A search among crystals of space group R3 for a given formation energy

The question is which of 13 crystals of space group R3 has a formation energy of -0.736 eV/atom, within 0.090 eV/atom. The formation energy is calculated with PBEsol in VASP, one candidate at a time. The volume per atom of each candidate, known from earlier calculations, is listed below.

```
candidate   volume per atom (Å³)
ZnPbBi2O6                   14.1
TiAl2GaO6                    9.4
Mn3InO6                     10.6
Co7NiSi8                    10.6
Na2ZrMoO6                   12.1
Fe3RuSi4                    11.3
InNi2PO6                     9.6
Pt4Bi7Sb                    25.0
TiNi2SnO6                   10.4
MgTiSb2S6                   21.6
GaCuSiSnO6                  10.2
Li2V2Te3O3                  17.6
Au6SbAsS6                   20.9
```

In crystals of space group R3, as earlier results show, the formation energy mostly rises with the volume per atom, being higher where the volume per atom is larger, and the choice follows this. The first candidate is Pt4Bi7Sb, with a formation energy of -0.271 eV/atom. Since the result lies above the target, the next candidate should have a smaller volume per atom. The choice is MgTiSb2S6 (21.6 Å³), giving -0.791 eV/atom. This crystal matches the target, and the search ends here.